Choosing the biaxial strain in the (0001) plane for a target strain normal to the plane in SiC (wurtzite)

Our goal here: a strain normal to the plane of −0.09 % for SiC (wurtzite), within 0.02 %, by choosing the right biaxial strain in the (0001) plane. All runs are done with PBEsol in VASP 6.6.1. Runs can only be done at the following settings: -1, -0.5, +0.5 and +1 %.

Starting at −1 %, we obtain 0.21 %. It helps to remember that a crystal that is stretched in a plane usually gets thinner across it. Our value is too high, so −0.5 % is the next setting on the right side, and it gives 0.10 %. A linear estimate from the last two runs points to about +0.36 %. We take +0.5 %, the closest available setting, and get −0.10 %. That is close enough to −0.09 %, and the search ends after three runs.

To keep track of what was done, the runs are summarised here in the order they were made.

```
strain (%)  normal strain (%)
−1                       0.21
−0.5                     0.10
0.5                     −0.10
```